This search looked for the pressure at which Ga4As3P (Pm) had a minimum direct gap of 0.745 eV, within 0.005 eV. All runs used PBEsol in VASP 6.6.1. Only the settings 0, 0.5, 1, 1.5 and 2 GPa were accessible to the calculations.

We started at 0 GPa, which gave 0.688 eV.

The first result, obtained at the end of the available range, was too low. Only one direction was left to search, and 1 GPa was tried next. It gave 0.745 eV.

The value fell within the tolerance around the target of 0.745 eV, which ended the search.